This problem asks for the thickness of a hydrogen-capped film with (110) faces that brings the minimum direct gap of C (diamond) to 3.56 eV, within 0.03 eV. Each run is an HSE06@PBE calculation in GPAW 26.7.0. All calculations use crystal structures that had previously been relaxed with r2SCAN. Runs are possible at 3.8, 5, 6.3 and 7.5 Å, and at no intermediate or other setting.

The search begins at 5 Å, where the result is 3.19 eV. As the value falls short of the target and one point gives no direction, a second calculation is carried out at 3.8 Å. It yields 3.58 eV. This is within the tolerance, and the search ends here.